# A prescribed minimum direct gap for ZrSnPb2O6 (P4mm) and the biaxial strain in the (100) plane required to reach it

For ZrSnPb2O6 (P4mm), the biaxial strain in the (100) plane is sought at which the minimum direct gap amounts to 2.513 eV, with a tolerance of 0.004 eV. Calculations with PBE in SIESTA 5.4.2 serve to find it. The structures used here had previously been relaxed with PBEsol. The settings open to calculation are restricted to -2.25, -1.5, -0.75 and 0 %.

At 0 %, the first run yields 2.592 eV. The first run was made at the outermost setting available, and the value it gave lies above the target. Only settings on one side therefore remain, and the next run is made at -0.75 %, which gives 2.582 eV.

A further step in the same direction is needed, and the run at -1.5 % gives 2.553 eV. A straight line drawn through the last two points meets the target at about -2.53 %. The next run is carried out at the nearest available setting, -2.25 %, with the result 2.512 eV. The tolerance is thereby met, and no further runs are needed.